The question considered here is which biaxial strain in the (11-20) plane brings the band gap of AlIn2P3 (P3m1) to 0.636 eV, to within 0.020 eV. It is answered by calculations in FLEUR with PBEsol. The crystal structures used in these calculations had previously been relaxed with PBE. Runs were possible at -1, 0, +1 and +2 % only, and the discussion below is confined to these settings.

As a starting point, the calculation at 0 % gives 0.966 eV. The value lies above the target. To establish the direction of the dependence, the calculation is repeated at +2 %, where the result is 0.648 eV. This lies within the tolerance, and the search therefore ends after two runs.